I sought the pressure at which the lattice parameter a of Au3Pd3Sn2 (Pmm2) reaches 4.712 Å within 0.006 Å, using PET-OMat-S calculations in UPET. Calculations can be carried out only at the following settings: 0, 4, 8 and 12 GPa.

I started the search at 0 GPa, which gave 4.753 Å. It is known that pressure usually shortens the lattice parameters. As my value so far was too high, I moved to 8 GPa, where the calculation gave 4.680 Å. The last two runs, joined by a straight line, point to about 4.5 GPa. At 4 GPa, the closest available setting, I obtained 4.710 Å. With this value inside the tolerance, I stopped the search after three runs in total.